The question is which of 16 crystals that contain tantalum has a maximum zone-centre phonon frequency without LO shift of 231.29 cm⁻¹. A tolerance of 20.00 cm⁻¹ is allowed. Each candidate is calculated one at a time with SevenNet-0 in SevenNet.

The mean atomic mass is known for all candidates. The table gives it.

| candidate | structure | mean atomic mass (u) |
|---|---|---|
| Mg2TaN3 | C2/m | 45 |
| BaSrDyTaO6 | F-43m | 66 |
| LuTaSe4 | P-4m2 | 112 |
| Sr2TaFeO6 | P4/mmm | 51 |
| TaW2Mo | P4mm | 161 |
| TaCrCN | Pmm2 | 65 |
| LuTaO4 | Pc | 70 |
| Ti2Ta2NbRu5 | P4/mmm | 106 |
| Y2TaP3O | Immm | 67 |
| TaNbAg2O6 | R3 | 59 |
| Ta2IrRuO8 | Cmmm | 65 |
| Ta4NbC5 | R-3m | 88 |
| TaWMoP3 | R3 | 92 |
| KLiTa2O6 | C2 | 50 |
| Li2TaNbS6 | R3 | 48 |
| TaCo6Ge6 | P6/mmm | 75 |

We limit the rule to crystals that contain tantalum. For these, earlier results show that a higher mean atomic mass mostly means a lower maximum zone-centre phonon frequency without LO shift. The next candidate is chosen accordingly. The first calculation is for Sr2TaFeO6. It yields 712.23 cm⁻¹. Too high. The next candidate needs a higher mean atomic mass. We take LuTaSe4, at 112 u. The result is 224.99 cm⁻¹. This crystal meets the target of 231.29 cm⁻¹. The search stops here.